# Selecting from crystals that contain scandium a crystal of given maximum zone-centre phonon frequency without LO shift

Which of 14 crystals that contain scandium attains a maximum zone-centre phonon frequency without LO shift of 158.2 cm⁻¹, within a tolerance of 20.0 cm⁻¹? Candidates are calculated in turn, at the PET-OMat-S level in UPET 0.3.1. Earlier calculations give the volume per atom of each candidate, as listed in the table below.

```
candidate,structure,volume per atom (Å³)
YScInN3,P3m1,13.1
ScAlIn4N6,P3m1,14.9
ScInN2,Pm,12.3
ScCd,CsCl type,22.3
ScRu3C,Pm-3m,13.6
Y2Sc4GaN7,R3m,12.2
ScAl2BiO6,R3,10.7
YbScSb4,Amm2,25.7
ScTaV4,F-43m,15.8
Sc2AlGa3N6,P2/m,10.2
ScGaN2,R3m,13.3
Sc6SiSnB,P-6,20.1
ScAlB2N4,P3m1,9.1
Lu3Sc5Se,P-62m,24.8
```

Earlier results for crystals that contain scandium show that those with a larger volume per atom mostly have a lower maximum zone-centre phonon frequency without LO shift, and this guides the choice of candidate. Starting with ScGaN2, one obtains a maximum zone-centre phonon frequency without LO shift of 622.0 cm⁻¹. The value lies above the target, and ScCd, whose volume per atom of 22.3 Å³ is larger, is tried next. The result is 165.9 cm⁻¹. This is the crystal that was looked for, and no further candidates need be examined.